My goal was a density of 4.88 g/cm³ for AlGa4As4P (Imm2), within 0.02 g/cm³, by adjusting the share of Ga replaced by In. I did the calculations in VASP at the PBEsol level. The settings available to me are 0, 25, 50, 75 and 100 %, and nothing in between.

Starting at 100 %, I got a value of 5.13 g/cm³. The value from my first run was too high, and that run had used the last setting available in that direction. That left one side only, so I tried 75 % and got 5.06 g/cm³. Following a straight line through the last two results, I expected the target near 11 %. So I tried 0 %, the nearest setting, and got 4.76 g/cm³. From a linear estimate based on the last two results, the target should lie near 30 %. I ran the closest available setting, 25 %, and got 4.88 g/cm³. Close enough to the target, so I stopped here.